At which shear strain between [11-20] and [0001] does the mean nearest-neighbour distance of Al3As2P (P3m1) come to 2.4255 Å, within 0.0004 Å? This is determined here by calculations with PBE, carried out in VASP 6.6.1. Runs can be performed at 0, +1.5, +3 and +4.5 %, and at no settings in between.

The first run, at 0 %, gives 2.4307 Å. The opening run sat at one end of the available settings, and the value it produced was too high. The remaining candidates all lie on one side, so +3 % comes next. Its result is 2.4253 Å. The result lies within the tolerance, and the search is complete after two runs.